Among 10 crystals that contain aluminium, one is to be found whose minimum direct gap equals 4.482 eV within a tolerance of 0.100 eV. The candidates are calculated one after another, with r2SCAN in GPAW. The geometries were taken from an earlier relaxation carried out with PBE.

For all candidates, the mean atomic mass is known in advance. The values are as follows.

| candidate | mean atomic mass (u) |
|---|---|
| YScAlN3 (P3m1) | 33.8 |
| AlInP2 (P-4m2) | 50.9 |
| Al2PCl (Pmn2_1) | 30.1 |
| Al2GaSb3 (P3m1) | 81.5 |
| Al2Cu2Se3S (C2) | 56.3 |
| AlGaO3 (R3c) | 28.9 |
| ScAlGaN3 (Imm2) | 30.6 |
| Al4SbAsP2 (Pmm2) | 45.8 |
| Al3Ga2As2P3 (Cm) | 46.3 |
| LaYAl2O6 (Imm2) | 37.8 |

Among crystals that contain aluminium, a higher mean atomic mass has mostly been found to go with a smaller minimum direct gap. The choice of candidates is guided accordingly.

A first calculation is made for Al2PCl, giving 2.021 eV.

Since the result falls short of the target, the next candidate should have a lower mean atomic mass. AlGaO3 is chosen (28.9 u), and 4.420 eV is obtained.

This result is within the tolerance of the target, so the search among the crystals is complete.